## Finding the biaxial strain in the (0001) plane that gives SnC (P6_3mc) a target mean nearest-neighbour distance

For SnC (P6_3mc) we ask which biaxial strain in the (0001) plane gives a mean nearest-neighbour distance of 2.1930 Å within 0.0006 Å. The answer comes from a series of r2SCAN calculations carried out in VASP 6.6.1. We can only run the calculation at the following settings: 0, +1, +2 and +3 %.

At +2 %, the starting point, the result is 2.1955 Å. So far the result is too high. We know that stretching a crystal usually moves its atoms apart, and this tells us which side to move to. The next setting is 0 %, and it gives 2.1850 Å. Between 0 % and +2 % the result crosses the target, so we go to +1 % and obtain 2.1929 Å. This matches the target of 2.1930 Å within the tolerance, so the search stops after three runs. Interpolated between the runs, exactly 2.1930 Å corresponds to about +1.04 %.